Question: at which biaxial strain in the (001) plane does the mean nearest-neighbour distance of Na4AsBr (I4/mmm) reach 3.055 Å, within 0.002 Å? Answered by calculations with PBE in GPAW 26.7.0. Only the following settings are open for runs: -3, -2, -1 and 0 %.

Starting at 0 %, the result is 3.070 Å. With the value too high, -1 % is taken next, since stretching a crystal usually moves its atoms apart. Obtained: 3.054 Å. That meets the target 3.055 Å within tolerance. Search stopped after two runs. Interpolation between runs puts exactly 3.055 Å at about -0.94 %.